### A target band gap in crystals of space group R3

The goal: among 13 crystals of space group R3, find a band gap of 2.09 eV. Within 0.10 eV is fine. The band gap comes from r2SCANh, run in VASP 6.6.1, candidate by candidate. The geometries here were relaxed with PBEsol first. These calculations used them as they were.

Here's the mean atomic mass of each candidate. That part is known already.

| candidate | mean atomic mass (u) |
|---|---|
| Ga2InP3 | 57.86 |
| NaLiTaNbO6 | 39.98 |
| Li4TaV2BiO12 | 35.58 |
| NaLiTa2O6 | 48.78 |
| Sc2GaInSe6 | 74.83 |
| Ga2InN3 | 49.38 |
| Ti2CdNiO6 | 36.28 |
| ScGa2InO6 | 39.52 |
| ScAlGa2O6 | 30.74 |
| NaLiNb2O6 | 31.17 |
| Ti2ZnNiO6 | 31.58 |
| AlGa2InS6 | 47.36 |
| LiTi2BiO6 | 40.76 |

Earlier results on crystals of space group R3 tell us something. Mean atomic masses and band gaps mostly move in opposite directions there. A higher mean atomic mass points to a smaller band gap. That guides the search. The first run is Ti2ZnNiO6, and it gives 3.75 eV. Above target. Next is AlGa2InS6, whose mean atomic mass is higher, at 47.36 u. We get 2.05 eV. That is close enough to 2.09 eV. We are done after two runs.